The aim was to find the shear strain between [1-100] and [0001] at which the mean nearest-neighbour distance of In2O3 (R-3c) reached 2.1186 Å, within 0.0005 Å. This was answered with PET-MAD-S 1.6 calculations in UPET. The set of settings was fixed in advance at 0, +1.5, +3 and +4.5 %, so runs could be made at these values only.

The search began at 0 %, which gave 2.1289 Å. After the first run at an extreme setting gave a value that was too high, the search was limited to settings on one side. The result for +3 % was 2.1220 Å.

A linear estimate from the last two runs put the target at about +4.5 %. The run was made at +4.5 %, the nearest available, and gave 2.1184 Å. That met the target of 2.1186 Å within the tolerance, so the search stopped.